### Finding the biaxial strain in the (0001) plane that sets the minimum direct gap of WMoSe4 (P-6m2)

For WMoSe4 (P-6m2), the biaxial strain in the (0001) plane is changed until the minimum direct gap is 1.18 eV, within 0.02 eV. All runs are done with GFN1-xTB in tblite 0.8.0. Only the values -1.2, 0, +1.2 and +2.4 % can be sampled in the calculations.

At 0 %, the first run gives 1.28 eV. This is too high. One run does not show which way to go, so a second run is made at +1.2 %. It gives 1.17 eV. This result lies close enough to the target of 1.18 eV. The search stops after two runs.